# Screening crystals of space group P-42m by bulk modulus

Which of 12 crystals of space group P-42m has a bulk modulus of 49.31 GPa, within 2.00 GPa? We calculated the bulk modulus one candidate at a time with PBE in GPAW. Earlier calculations provide the mean nearest-neighbour distance for the candidates, as summarised in the table.

```
candidate   mean nearest-neighbour distance (Å)
ZnCdHg2S4                                2.4543
Si2Ge5C                                  2.2382
Si6GeSn                                  2.4244
In4SbAs2P                                2.6595
Si6SnC                                   2.1781
SiGe5C2                                  2.1802
Y4P2Se2S                                 2.7274
In4SbAsP2                                2.6446
Al4SbAsP2                                2.4585
Zn2CdHgS4                                2.4240
Si6SnPb                                  2.4660
AlGaIn2Sb4                               2.7465
```

Among crystals of space group P-42m, a larger mean nearest-neighbour distance has mostly gone with a lower bulk modulus in earlier results, and this guides which candidate to try.

For Si6GeSn, the first candidate, the bulk modulus is 75.40 GPa. Too high, so a larger mean nearest-neighbour distance was needed next. Y4P2Se2S, with a mean nearest-neighbour distance of 2.7274 Å, yields 42.99 GPa. A linear estimate from the last two results points to a mean nearest-neighbour distance of about 2.6683 Å. Among those left, In4SbAs2P (2.6595 Å) is closest, with a result of 48.23 GPa. The target, 49.31 GPa, is thus matched within the tolerance, and the search ends with this crystal after three runs.